Which of 10 crystals of three elements has a minimum direct gap of 4.5 eV, within 0.2 eV? Calculations with mBJ in VASP answer this, one candidate at a time. Before these calculations were made, the structures had been relaxed with a different method, PBEsol. Each candidate's mean atomic mass is known beforehand, as the following table shows.

```
candidate  structure  mean atomic mass (u)
HfGeO4          P2/c                  52.5
Mg2Zn3S5         R3m                  40.5
ZrHf3O8           Cm                  62.9
Na3Ca2Cl7     I4/mmm                  33.1
KLiSe         P4/nmm                  41.7
Al2GaAs3        Imm2                  58.1
HfTiO4            Pc                  48.4
MgIn2S4       spinel                  54.6
Li2HfO3         C2/c                  40.1
Sn4SeS7          R3m                  64.9
```

Earlier results for crystals of three elements show that those with a higher mean atomic mass mostly have a smaller minimum direct gap. This guides the choice among the candidates.

A first calculation, for Na3Ca2Cl7, gives 6.5 eV. Since the result exceeds the target, we turn to a higher mean atomic mass and take KLiSe, with 41.7 u, which gives 4.5 eV. The value lies within the tolerance, so this is the crystal the search was meant to find.